At which biaxial strain in the (10-10) plane does the minimum direct gap of AlInCu2O4 (P-3m1) reach 1.242 eV? A deviation of 0.020 eV is allowed. The runs use PBEsol in SIESTA. The settings at which a calculation may be performed are restricted to -2, -1, 0, +1 and +2 %.

The search begins at 0 %. There the value is 1.204 eV. The value is below the target. The direction is not yet known. A second run at +2 % gives 1.023 eV. The value moved away from the target. The direction must change. A run at -1 % gives 1.289 eV. Here the search stops without success. The results for -1 % and 0 % lie on either side of 1.242 eV. No setting sits between these two. Neither result falls within the tolerance. Of the two, 0 % is closer, giving 1.204 eV. A linear estimate places the target near -0.4 %.